At which biaxial strain in the (11-20) plane does the density of Ge (P6_3/mmc) reach 5.061 g/cm³, within 0.020 g/cm³? We answer this with LDA calculations in GPAW. We can run the calculation at 0, +1.5, +3 and +4.5 %, but not at any other setting.

At 0 %, the first result is 5.411 g/cm³.
Setting +1.5 % is tried next and gives 5.285 g/cm³. The choice follows from the last result being too high, since stretching a crystal usually lowers its density.
The straight line through the last two results meets the target at roughly +4.2 %. Running at the nearest setting, +4.5 %, gives 5.050 g/cm³.
This is within the tolerance, so the search stops here.